This search looks among 12 crystals of space group P4/mmm for a formation energy of -1.741 eV/atom, within 0.060 eV/atom, calculating one candidate at a time with PBE in GPAW 26.7.0.

For the candidates, earlier calculations provide the mean nearest-neighbour distance listed here.

```json
[
  {"candidate": "CsTlIBr2", "mean nearest-neighbour distance (Å)": 3.235},
  {"candidate": "TiNbAl2Ni4", "mean nearest-neighbour distance (Å)": 2.570},
  {"candidate": "LaLuSn6", "mean nearest-neighbour distance (Å)": 3.309},
  {"candidate": "CaZrSO2", "mean nearest-neighbour distance (Å)": 2.330},
  {"candidate": "Zr2SeN", "mean nearest-neighbour distance (Å)": 2.544},
  {"candidate": "YHfRu2", "mean nearest-neighbour distance (Å)": 2.841},
  {"candidate": "Sr2AgCBr", "mean nearest-neighbour distance (Å)": 2.640},
  {"candidate": "TiCuRu2", "mean nearest-neighbour distance (Å)": 2.616},
  {"candidate": "GaCuSe2", "mean nearest-neighbour distance (Å)": 2.635},
  {"candidate": "CuScO2", "mean nearest-neighbour distance (Å)": 2.057},
  {"candidate": "KLaRu2O6", "mean nearest-neighbour distance (Å)": 2.115},
  {"candidate": "InAu6Sn", "mean nearest-neighbour distance (Å)": 3.000}
]
```

For crystals of space group P4/mmm, earlier results indicate that the formation energy is mostly higher where the mean nearest-neighbour distance is larger, which informs the choice of candidate.

For the first candidate, TiCuRu2, the result is -0.161 eV/atom.

Since the result is too high, CuScO2 is chosen for its smaller mean nearest-neighbour distance (2.057 Å). It gives -1.763 eV/atom.

The search is complete, since this crystal's result is within the tolerance.